### Search for the pressure that gives Si (diamond) a target band gap

For Si (diamond), the pressure is varied until the band gap equals 0.678 eV within 0.004 eV. All runs use r2SCAN in Quantum ESPRESSO 7.5. The crystal structures had been relaxed with a different method, PBEsol, before these calculations. Runs are restricted to the settings 0, 1.5, 3, 4.5 and 6 GPa.

A first run at 0 GPa gives 0.714 eV. An extreme setting was used first and produced a result above the target. Only one side of the range is left to search. 1.5 GPa gave 0.689 eV. The step went the right way and fell short, so 3 GPa is tried next. It gives 0.671 eV. 1.5 GPa and 3 GPa are neighbouring settings. The target of 0.678 eV lies between their results, but neither is within the tolerance. The closest is 3 GPa, with 0.671 eV. Linear interpolation between the two results puts the target at about 2.4 GPa.